**Finding a crystal with the wanted ionisation energy among films that contain indium**

This search covers 11 films that contain indium. The goal is an ionisation energy of 6.87 eV within 0.03 eV, and we calculate candidates one at a time using LDA in the unnamed code.

Earlier calculations give the band gap of each candidate, listed below.

```json
[
  {"candidate": "InCuPI(11-20)", "crystal structure": "R3m", "film": "10.3 Å", "band gap (eV)": 0.839},
  {"candidate": "Ga2In3As2P3(010)", "crystal structure": "Imm2", "film": "4.0 Å", "band gap (eV)": 1.239},
  {"candidate": "In3Sb2P(110)", "crystal structure": "–", "film": "14 Å, P at the surface", "band gap (eV)": 0.277},
  {"candidate": "In2SiS(11-20)", "crystal structure": "R3m", "film": "4.3 Å", "band gap (eV)": 1.333},
  {"candidate": "In3AsP2(11-20)", "crystal structure": "P3m1", "film": "6.2 Å", "band gap (eV)": 0.397},
  {"candidate": "GaIn3Te4(100)", "crystal structure": "I-42m", "film": "4.1 Å", "band gap (eV)": 0.315},
  {"candidate": "ScInO3(11-20)", "crystal structure": "R-3", "film": "10.7 Å", "band gap (eV)": 2.367},
  {"candidate": "GaInSbAs(11-20)", "crystal structure": "R3m", "film": "8.5 Å", "band gap (eV)": 0.736},
  {"candidate": "In4Se3(100)", "crystal structure": "Pnnm", "film": "12.1 Å", "band gap (eV)": 0.162},
  {"candidate": "AlInP2(11-20)", "crystal structure": "R3m", "film": "8.0 Å", "band gap (eV)": 1.272},
  {"candidate": "In4As3N(11-20)", "crystal structure": "R3m", "film": "8.1 Å", "band gap (eV)": 0.609}
]
```

For films that contain indium, earlier calculations suggest that the band gap and the ionisation energy tend to rise together: a larger band gap mostly means a higher ionisation energy. That guides which candidate to try. Our first calculation is for In4Se3(100) and gives 4.52 eV. Below the target. ScInO3(11-20) has a larger band gap, 2.367 eV, and gives 6.89 eV. With that, the crystal we were after is found, after two runs.